Target: a band gap of 3.660 eV for Ba2CaHf3O9 (Amm2), within 0.020 eV. The share of Hf replaced by Zr is varied in PBE runs with VASP 6.6.1. Calculations can be done at 0, 33.3, 66.7 and 100 % and at no other settings.

At 100 %, the first run gives 3.293 eV.

The opening run took the outermost setting and fell short of the target. This leaves a single direction open. Moving to 33.3 % gives 3.442 eV.

The last step went the right way but not far enough, so the next run goes further, to 0 %: 3.658 eV.

This meets the target of 3.660 eV within tolerance, and no further runs are needed.